This memo sets out a search for the shear strain between [100] and [010] giving Sc3AlN4 (C2/m) a mean nearest-neighbour distance of 2.1152 Å within 0.0050 Å, using MACE-MPA-0 calculations in MACE 0.3.16. For this study, calculations are possible at 0, +2.25, +4.5 and +6.75 % and at no other setting.

At 0 % the result is 2.1739 Å. Because the first setting was at the edge of the range and its value was too high, the remaining settings all lie in one direction. +4.5 % follows and returns 2.1305 Å. A straight line through the last two runs reaches the target at about +6.1 %. The nearest available setting is +6.75 %, which gives 2.1062 Å. Neither +4.5 % nor +6.75 % gives a result within tolerance, although the target of 2.1152 Å lies between them and no setting sits between the two. The closer of the pair is +6.75 %, with 2.1062 Å. Interpolating linearly gives an estimate of about +5.9 %.